This part of the data set asks at which pressure the volume per atom of ZrNbV2Si4 (Pmm2) reaches 14.4 Å³, within 0.1 Å³. The answer comes from calculations with MACE-MPA-0 in MACE. The settings covered by the runs are 0, 4, 8 and 12 GPa. No other settings can be checked with this data.

The first run, at 0 GPa, gives 15.2 Å³. We know that pressure lowers the volume per atom. With the value so far too high, the next run is placed at 4 GPa. It gives 14.7 Å³. The last two runs define a straight line that meets the target at about 6.4 GPa. The nearest setting available is 8 GPa, where the calculation gives 14.4 Å³. That lies close enough to the target of 14.4 Å³, so no further runs are needed.